Calculations with PBE in GPAW 26.7.0 are used to find the biaxial strain in the (0001) plane at which SnPbO2 (R3m) has a minimum direct gap of 1.259 eV, within 0.002 eV. Calculations can be carried out at -3, -1.5, 0, +1.5 and +3 % and at no other settings.

The initial calculation is performed at 0 % and yields 1.316 eV. This is too high, and one run does not show which way to go, so a second run is made at -3 %. It gives 1.259 eV. The result is close enough to 1.259 eV, so the search is ended. In total, two runs were made.